**Which of the sheets that contain zirconium has the wanted minimum direct gap**

The aim is to find, among 12 sheets that contain zirconium, one with a minimum direct gap of 0.802 eV, within 0.070 eV. Candidates are calculated one at a time with r2SCAN in VASP 6.6.1. From earlier calculations, the mean nearest-neighbour distance is known for every candidate:

| candidate | mean nearest-neighbour distance (Å) |
|---|---|
| ZrHfO4 | 2.09 |
| ZrBr2 | 2.76 |
| Zr2BrN2Cl | 2.37 |
| ZrNCl | 2.34 |
| ZrTiSe2S2 | 2.52 |
| ZrHfP2Cl2 | 2.56 |
| ZrSn2S6 | 2.57 |
| ZrCl2 | 2.62 |
| ZrPtSe3S | 2.52 |
| ZrTiP2Cl2 | 2.49 |
| Zr3TeSeS4 | 2.62 |
| ZrHfSn2Se8 | 2.67 |

For sheets that contain zirconium, earlier results indicate that the minimum direct gap is mostly smaller where the mean nearest-neighbour distance is larger, which informs the choice of candidate.

The first candidate is ZrNCl, with a minimum direct gap of 2.448 eV.

Since the result is too high, ZrSn2S6 is chosen for its larger mean nearest-neighbour distance (2.57 Å). It gives 1.391 eV.

Using a straight line through the last two results, the target mean nearest-neighbour distance is about 2.70 Å. Among the remaining candidates ZrHfSn2Se8 is closest, at 2.67 Å, and yields 1.348 eV.

ZrBr2 follows, as its mean nearest-neighbour distance of 2.76 Å is larger and the last result was too high. The result is 0.777 eV.

That value lies within the tolerance, and the search among crystals ends here after four runs.